# Finding the biaxial strain in the (001) plane that gives SiGe3O8 (Immm) a chosen density

We look for the biaxial strain in the (001) plane at which the density of SiGe3O8 (Immm) reaches 5.675 g/cm³ within 0.030 g/cm³, and answer this with PBE+D3(BJ) calculations in CP2K 2026.2. The available settings are -3, -1.5, 0, +1.5 and +3 %, and no others.

Our first run uses 0 % and returns 5.580 g/cm³. So far the result is too low, and stretching a crystal usually lowers its density. The search therefore continues with -3 % and obtains 5.883 g/cm³.

A straight line through the two latest results crosses the target near -0.9 %. We therefore calculate at -1.5 %, the nearest setting, and get 5.729 g/cm³. The search ends without a match. Between -1.5 % and 0 % the results pass 5.675 g/cm³, but neither is close enough. The best of them is -1.5 %, which gives 5.729 g/cm³. Interpolating linearly between the two results gives roughly -1.0 % for the target.

All runs discussed above appear below, listed in the order in which they ran.

```
strain (%)  density (g/cm³)
0                     5.580
-3                    5.883
-1.5                  5.729
```